# Substitution energy across indium-doped crystals

Target: a substitution energy of 1.6 eV, within 0.1 eV. The candidates are 12 indium-doped crystals. We run PET-OMat-S calculations in UPET, one crystal after another.

The table below shows the distance to the site's neighbours for each candidate. These values come from earlier calculations.

\begin{tabular}{lrrr}
\hline
candidate & crystal structure & defect & mean distance to neighbours (Å) \\
\hline
Zn3Si2GeN6 & P31m & In-doped, cell of 36 atoms & 2.165 \\
Al5W & P6\_322 & In-doped, cell of 36 atoms & 2.856 \\
MgSe & zinc blende & In-doped, cell of 54 atoms & 2.648 \\
ZrAl2 & P6\_3/mmc & In-doped, cell of 36 atoms & 2.737 \\
PtS & P4\_2/mmc & In-doped, cell of 32 atoms & 2.581 \\
Ge3N4 & P31c & In-doped, cell of 28 atoms & 2.074 \\
Cd2TeSe & P-4m2 & In-doped, cell of 32 atoms & 2.770 \\
Zn2Al3 & Immm & In-doped, cell of 35 atoms & 2.947 \\
Sr4SnO6 & R-3c & In-doped, cell of 44 atoms & 2.231 \\
CaNiGe & P4/nmm & In-doped, cell of 24 atoms & 2.688 \\
TiRuO4 & Cmmm & In-doped, cell of 24 atoms & 2.161 \\
MgSnO3 & R-3 & In-doped, cell of 40 atoms & 2.210 \\
\hline
\end{tabular}

The choice is guided by earlier results for indium-doped crystals. They show that a larger distance to the site's neighbours mostly comes with a lower substitution energy.

1. The search begins with In-doped Zn2Al3, which gives 0.6 eV.
2. Below target. The next choice is In-doped ZrAl2, with a smaller distance to the site's neighbours of 2.737 Å. Its result is 0.9 eV.
3. A straight line through the last two points hits the target near a distance to the site's neighbours of 2.247 Å. The best remaining match is In-doped Sr4SnO6, at 2.231 Å. Its result is 1.5 eV.

The result is close enough to the target. So this crystal is the one we wanted.